For Al2InBN4 (P-42m), which strain along [001] under uniaxial stress brings the phonon-limited electron mobility at 300 K across the stress to 878.6 cm²/(V s)? We accept a result within 6.0 cm²/(V s). Calculations are done with PBEsol, using Quantum ESPRESSO 7.5. Mobilities combine HSE06 bands (VASP) with GGA electron–phonon couplings (Quantum ESPRESSO). Only -2, -1, 0, +1 and +2 % can be used as settings.

We start at 0 %. The result is 860.9 cm²/(V s).

This is too low. One run does not show which way to go. So a second run is made at −2 %. It gives 797.5 cm²/(V s).

From the last two runs, a linear estimate gives about +0.6 %. The closest setting we can use is +1 %. This gives 889.2 cm²/(V s).

The search ends without a match. The target of 878.6 cm²/(V s) falls between the results for 0 % and +1 %. These are neighbouring settings, but both miss the tolerance. We report +1 %, which gives 889.2 cm²/(V s). Linear interpolation puts the target near +0.6 %.